A wanted lattice parameter c for Co2Ag (CdI2 type): finding the right share of Co replaced by Au

The task is to find the share of Co replaced by Au at which Co2Ag (CdI2 type) has a lattice parameter c of 6.6069 Å, within 0.0100 Å. For this, calculations are made with PBE in VASP 6.6.1. It should be kept in mind that runs are possible at 0, 5.56, 12.5 and 25 % and at no other settings.

The first run is made at 5.56 %, and a value of 6.5735 Å is obtained.

The result is too low, but with only one run it is not known which way the setting should be changed. A second run is therefore made at 0 %, and 6.5284 Å is obtained.

A straight line through the last two runs reaches the target at about 9.7 %. The nearest setting available is 12.5 %, where 6.6307 Å is obtained.

For the target of 6.6069 Å, the two neighbouring settings 5.56 % and 12.5 % bracket the value, but each misses it by more than the tolerance. The closest result is therefore taken: 6.6307 Å, obtained with 12.5 %. A linear estimate places the target at about 9.6 %.